Using the share of Ag replaced by Co to reach a given net spin moment per atom for Ag (fcc)

At what share of Ag replaced by Co does the net spin moment per atom of Ag (fcc) reach 1.08 μB, to within 0.08 μB? We answer this with calculations using PBE in Quantum ESPRESSO. The set of available settings is limited to 25, 50, 75 and 100 %.

The first calculation is made at 25 % and gives 0.43 μB. At the extreme setting the value is too low. With no setting further out to try, the search has to continue on the opposite side, and 75 % is the next candidate. Its result is 1.31 μB. The results at 25 % and 75 % bracket the target. A run at 50 %, in between, gives 0.90 μB. The target of 1.08 μB lies between the results for 50 % and 75 %, which are neighbouring settings, but neither result falls within the tolerance. The closer of the two is 50 %, with 0.90 μB. A straight line between the two results would reach the target at about 61 %.